## The volume per atom of SnPbTeSe (P4/mmm) as a function of biaxial strain in the (001) plane

The aim is to find the biaxial strain in the (001) plane that brings the volume per atom of SnPbTeSe (P4/mmm) to 32.58 Å³, to within 0.20 Å³. Calculations use MACE-MPA-0 in MACE. We can run at -3, -1.5, 0, +1.5 and +3 % only.

The first run, at 0 %, gives 31.84 Å³. So far the result is too low. Given that stretching a crystal usually gives it more volume, +1.5 % is the natural next step, and it gives 32.67 Å³.

That is close enough to the target of 32.58 Å³, and the search stops here. Exactly 32.58 Å³ should lie near +1.34 %, by interpolation between the runs.